**Tuning the pressure to reach a chosen minimum optical phonon frequency in Mo2TeSe2S (P3m1)**

Take Mo2TeSe2S (P3m1). We change its pressure until the minimum optical phonon frequency is 43 cm⁻¹, within 1 cm⁻¹. The calculations are PBE+D3(BJ), done in the unnamed code. The catch is that runs exist for 0, 2, 4, 6 and 8 GPa and for nothing in between.

First try: 0 GPa. That gives 32 cm⁻¹. At the extreme setting used first, the computed value is too low. The remaining settings lie on a single side, and 4 GPa is taken next. It gives 43 cm⁻¹. That result falls inside the tolerance. The search ends here, with two runs in total.